This part of the work searches over pressure for ThRh2 (P6_3/mmc) until its volume per atom matches 18.29 Å³ to within 0.03 Å³, using r2SCAN calculations in the unnamed code. Runs are only possible at 0, 1.5, 3, 4.5 and 6 GPa.

Starting from 0 GPa, we get 18.93 Å³. Our current value is too high, and pressure lowers the volume per atom. That tells us which side to search, so the next setting was 3 GPa, giving 18.58 Å³. The linear estimate from the two most recent runs is about 5.5 GPa, so we went to the nearest available setting, 6 GPa. That gives 18.27 Å³. That result falls inside the tolerance, which completes the search.